Which biaxial strain in the (001) plane gives Cu3AsSe4 (I-42m) a volume per atom of 21.24 Å³? We accept any result within 0.02 Å³. To find out, we run r2SCAN calculations in VASP. Keep in mind that only a few settings are available. They are -1, 0, +1 and +2 %.

We begin at 0 %. The first run gives 21.41 Å³.

The current value is too high. Here the physics helps, since stretching a crystal usually gives it more volume. The next setting is therefore -1 %. It gives 21.25 Å³. This is within the tolerance. So the search stops here.